The task is to find, among 11 crystals that contain antimony, a crystal with a longitudinal speed of sound of 3.333 km/s. The tolerance is 0.080 km/s. The calculations use PET-OMat-S in UPET, one candidate at a time.

Before the search, the mean atomic mass is known for all candidates. Here are the values.

```
candidate     structure  mean atomic mass (u)
Zr3TiCo4Sb4       P-43m                    87
Al4InSb5           Imm2                    83
SnSb2Te2Se2        R-3m                   111
Li6Sb2Se5S           P1                    51
Ga5BSb5As          Pmm2                    87
Al4SbAs2P         P-42m                    51
In8Sb3As5          Pmm2                   104
In6Sb5N           P-4m2                   109
Al2SbAs            Pmm2                    63
Ga2InSbP2          Imm2                    73
Al2In3Sb3As2       Imm2                    91
```

Earlier results for crystals that contain antimony help here. In them, mean atomic mass and longitudinal speed of sound mostly move in opposite directions. The choice of candidate follows from this. First, Al2In3Sb3As2 is calculated. Its longitudinal speed of sound is 4.004 km/s. The result is too high. The search moves to a higher mean atomic mass. The next candidate is In6Sb5N, at 109 u. It yields 3.438 km/s. The value lies above the target. So the next candidate should have a higher mean atomic mass. We take SnSb2Te2Se2, whose mean atomic mass is 111 u. The result is 3.302 km/s. The result lies within the tolerance. So this is the crystal sought.